The task is to find the biaxial strain in the (100) plane at which Al2InN3 (Cm) has a density of 4.87 g/cm³, to within 0.01 g/cm³. I use PET-OMat-S+D3(BJ) in UPET 0.3.1 for the runs. The workflow only runs at a fixed set of settings, so I can choose among -1.6, -0.8, 0, +0.8 and +1.6 % and no other values.

I start at +1.6 %, which gives 4.77 g/cm³. The value so far is too low. Since stretching a crystal usually lowers its density, I moved to 0 %, which gave 4.87 g/cm³. This result is close enough to the target of 4.87 g/cm³, and I end the search after two runs.